### Target band gap of Mg3BN3 (P4/mmm) via control of thickness of a film with (110) faces

The question is at which thickness of a film with (110) faces the band gap of Mg3BN3 (P4/mmm) equals 0.448 eV, to within 0.030 eV. It is answered by PBEsol calculations carried out in Quantum ESPRESSO 7.5. Runs are available only at the following settings: 4.4, 6.5, 8.7 and 10.9 Å.

The first run is made at 6.5 Å and gives 0.586 eV. Result too high. To establish the direction, the next run is at 10.9 Å: 0.429 eV. The tolerance is met. No further runs are made.